Using VASP with HSE06, we search for the strain along [001] under uniaxial stress at which the band gap of GaN (zinc blende) equals 2.678 eV within 0.006 eV. Structural relaxation was done beforehand, with PBE. The set of available settings is limited to 0, +0.8, +1.6 and +2.4 %.

The first calculation is made at +1.6 % and gives 2.716 eV. This lies above the target, and one point alone does not tell us which way to move. At +2.4 % we obtain 2.676 eV. This is within the tolerance, so the search stops here.